Which biaxial strain in the (0001) plane gives InSb (wurtzite) a mean nearest-neighbour distance of 2.8293 Å, allowing 0.0010 Å? The answer comes from calculations with MACE-MPA-0+D3(BJ), run in MACE. Runs can only be done at -1.6, -0.8, 0, +0.8 and +1.6 %. Nothing in between is available.

Starting at +0.8 %, the calculation returns 2.8258 Å.

We know that stretching a crystal usually moves its atoms apart. With the value so far too low, the next setting to try is +1.6 %. It gives 2.8297 Å. This lies within the tolerance, and the search ends.